# Candidate search by effective electron mass across crystals that contain arsenic

This memo reports a search among 12 crystals that contain arsenic for one with an effective electron mass of 0.53 mₑ, to within 0.02 mₑ. Candidates are calculated one after another with PBEsol using GPAW 26.7.0. The table below lists the band gap of each candidate, taken from earlier calculations.

| candidate | structure | band gap (eV) |
|---|---|---|
| Al3In2SbAs4 | R3m | 0.3 |
| ZrCoAs | half-Heusler | 1.2 |
| Al6Sb3As2P | P31m | 0.3 |
| K3Li3AsP | R3m | 1.1 |
| NaAsPI | P4mm | 0.7 |
| Sc3AlGa4As8 | Pm | 0.8 |
| NbAsO5 | P4/nmm | 3.3 |
| SrCdAsI | Pmm2 | 0.8 |
| Ca4As2O | I4/mmm | 1.1 |
| Al6Sb3As2P | Pmm2 | 0.4 |
| Al3InSb2As2 | Pm | 0.6 |
| Na3MnAsCO7 | P2_1/m | 1.0 |

Earlier results for crystals that contain arsenic show that those with a larger band gap mostly have a larger effective electron mass. This guides the choice of candidates.

Run 1: Sc3AlGa4As8, with 0.08 mₑ. Since the result falls short, ZrCoAs is chosen for its larger band gap of 1.2 eV. Result: 2.33 mₑ. That is too high, so a crystal with a smaller band gap is next: Na3MnAsCO7, with a band gap of 1.0 eV. It gives 0.52 mₑ. That matches the target of 0.53 mₑ, and the search ends after three runs.